Mean nearest-neighbour distance of Al2BN3 (P3m1) as a function of pressure

At what pressure does the mean nearest-neighbour distance of Al2BN3 (P3m1) come to 1.7065 Å, within 0.0008 Å? To answer this, we carried out r2SCAN calculations with VASP. The setting can take only the values 0, 2, 4, 6 and 8 GPa, and no other values were available for the calculations.

A first run at 0 GPa gives 1.7186 Å.
Our value is too high. We know that pressure usually brings the atoms closer together, so the next setting to try is 4 GPa, and it yields 1.7104 Å.
Fitting a straight line to the last two points gives an estimate of about 5.9 GPa. The next run is at the nearest available setting, 6 GPa, and gives 1.7065 Å.
That result lies within the tolerance, so the search stops after three runs.